Among 13 crystals that contain chlorine, a band gap of 1.56 eV, within 0.20 eV, is sought. Each candidate is calculated in turn with HSEsol in VASP 6.6.1. Structures were relaxed beforehand with PBE. The following table gives the known mean atomic mass of each candidate.

```
candidate     structure  mean atomic mass (u)
Rb2BrCl            P4mm                    72
CoH4Cl2O2          Immm                    18
CuAgCl2            P3m1                    61
Cs2SnPbI3Cl3       Pmmm                   108
Hg2AsCl            P3m1                   128
Cs2SnPbCl6       P4/mmm                    80
K4Br3Cl           Pm-3m                    54
LiCl          rock salt                    21
K2BrCl             P4mm                    48
MgH4Cl2O2          C2/m                    15
Cs2Fe2I3Cl3          Cm                    86
Cs2SnPbICl5        Pmmm                    90
Cu3TeS3Cl           R3m                    56
```

Among crystals that contain chlorine, those with a higher mean atomic mass have mostly had a smaller band gap in earlier results, and the search uses this.

LiCl is calculated first and gives 7.53 eV.

The value lies above the target, so Hg2AsCl is chosen for its higher mean atomic mass, 128 u. It yields 0.00 eV.

Drawing a straight line through the two most recent results points to a mean atomic mass of roughly 106 u. Among the candidates left, Cs2SnPbI3Cl3 lies closest, at 108 u, and its calculation returned 1.61 eV.

The result is within the tolerance. This crystal is the one sought, found after three runs.